**A crystal with a set effective electron mass among crystals of three elements**

Which of 13 crystals of three elements has an effective electron mass of 0.226 mₑ, within 0.050 mₑ? Effective electron mass is calculated one candidate at a time with GLLB-SC in GPAW. Structures were relaxed beforehand with PBEsol. Each candidate already has a calculated band gap, listed below.

| candidate | band gap (eV) |
|---|---|
| Li8GeO6 (R-3) | 7.2 |
| Al2AsP (P-4m2) | 2.2 |
| Ba2HF3 (R3m) | 8.3 |
| SnSiO4 (I4_1/amd) | 4.8 |
| MgZn5Se6 (P3m1) | 2.5 |
| Zn2CdS3 (I-4m2) | 3.1 |
| Si4GeSn (Imm2) | 0.6 |
| Zn3CdTe4 (P-43m) | 1.8 |
| NaSbF6 (Fm-3m) | 9.3 |
| ScGaO3 (R3c) | 6.5 |
| Mg3Te2S (I-4m2) | 4.2 |
| CaZn2O3 (P3m1) | 3.1 |
| SrMgF4 (R-3m) | 11.4 |

Among crystals of three elements, a larger band gap has mostly gone with a larger effective electron mass in earlier results. The choice follows this.

1. The first candidate, Li8GeO6, gives 0.725 mₑ.
2. This is too high, so a crystal with a smaller band gap is taken next: Zn2CdS3, whose band gap is 3.1 eV. It gives 0.193 mₑ.

This is the crystal sought, found after two runs.